Question: for which share of Hg replaced by Zn is the lattice parameter c of Hg4Te3S (Pmm2) equal to 6.232 Å, within 0.020 Å? I settle it with calculations at the PBEsol level in the unnamed code. I can only carry out calculations at 0, 25, 50, 75 and 100 % and at no other setting.

At 0 % I obtain 6.317 Å. Starting from the extreme setting gave a value that is too high, so I move inward to 25 %. The result is 6.245 Å. With this I have met the target of 6.232 Å after two runs.